**Density across crystals that contain tantalum: a targeted search**

This experiment searches 9 crystals that contain tantalum for a density of 11.074 g/cm³, with a tolerance of 0.200 g/cm³. The density of each candidate is obtained separately with MACE-MPA-0 in MACE. Already available for all candidates is the mean atomic mass, tabulated below.

| candidate | mean atomic mass (u) |
|---|---|
| TiTa2V5C4 (P3m1) | 59.4 |
| TaMoC2 (P4/mmm) | 75.2 |
| Ta2C (I4/mcm) | 124.6 |
| Ta3Nb5N8 (P3m1) | 70.0 |
| TaNbP2 (C2/m) | 84.0 |
| Ta2Ga3Ag3 (P-4m2) | 111.8 |
| TaB (Cmcm) | 95.9 |
| TaNbCo4 (R-3m) | 84.9 |
| K3Ta2NbS9 (P4/mmm) | 57.4 |

Among crystals that contain tantalum, earlier calculations indicate that a higher mean atomic mass usually goes with a higher density, and the search is guided accordingly. The calculation of K3Ta2NbS9, as first candidate, yields 4.103 g/cm³. Too low. Moving to a higher mean atomic mass, the search takes Ta2Ga3Ag3, whose mean atomic mass is 111.8 u, and obtains 10.989 g/cm³. The result matches the target of 11.074 g/cm³, so this crystal is the one looked for, found after two runs.